### Which biaxial strain in the (001) plane gives Ta5Si3 (I4/mcm) the wanted volume per atom

To find the biaxial strain in the (001) plane at which the volume per atom of Ta5Si3 (I4/mcm) is 15.953 Å³, within 0.020 Å³, I ran a series of calculations with PBEsol in VASP 6.6.1. Bear in mind that the calculations can be set up at 0, +0.8, +1.6 and +2.4 % and at no other settings.

The first setting was 0 %, with a result of 15.635 Å³. Since the value was too low and stretching a crystal usually gives it more volume, the sensible next step was +0.8 %. It gave 15.790 Å³.

A linear estimate from the last two runs gives roughly +1.64 %, and since +1.6 % is the nearest available setting, I ran that and obtained 15.948 Å³. Since this lies within the tolerance, the search was complete after three runs.